The task is to find which of 10 crystals that contain bismuth comes to a formation energy of -2.1511 eV/atom, allowing 0.0900 eV/atom. The candidates are calculated with PBEsol in VASP 6.6.1, one at a time.

From previous calculations, the volume per atom is known for all of the candidates. These values are collected in the table.

| candidate | volume per atom (Å³) |
|---|---|
| BiP (R3m) | 24.8 |
| La2ScBiO6 (Fm-3m) | 15.1 |
| FeCoBi2O6 (R3) | 11.4 |
| AlBiO3 (cubic perovskite) | 10.6 |
| BiSbP2O8 (Pm) | 13.3 |
| NaLiBi2Te4 (I-4m2) | 30.2 |
| MgGeBiN (P3m1) | 21.4 |
| Al3GaBi2SbP (Cm) | 27.8 |
| Bi3Sb (Pm) | 33.5 |
| InAu2SnBi2 (R3m) | 26.2 |

Earlier results for crystals that contain bismuth show that those with a larger volume per atom mostly also have a higher formation energy. This was used to guide the choice of candidates.

1. The first calculation is for Al3GaBi2SbP and gives -0.0677 eV/atom.
2. This is too high, so the next candidate has a smaller volume per atom: AlBiO3, with 10.6 Å³. It gives -2.1531 eV/atom.

The result is within the tolerance, which means this crystal is the answer, found after two runs.